## Finding the biaxial strain in the (0001) plane that gives MgScGaO4 (R3m) a chosen minimum direct gap

Our goal: tune the biaxial strain in the (0001) plane until the minimum direct gap of MgScGaO4 (R3m) comes to 3.213 eV, to within 0.009 eV. Each run is a PBEsol calculation done in VASP 6.6.1. The list of possible settings is short: -1.5, 0, +1.5 and +3 %. Nothing outside that list can be run.

At 0 %, our first calculation comes out at 3.279 eV. The result is too high, and we need a second point to know which way to move. At +1.5 % we get 3.232 eV. We keep going in the same direction, to +3 %, since the last step didn't reach the target. The result is 3.189 eV. No setting hits the target here. The neighbours +1.5 % and +3 % bracket 3.213 eV, yet both miss by more than the tolerance. The nearest result comes from +1.5 %, at 3.232 eV, and a straight line between the two puts the crossing near +2.2 %.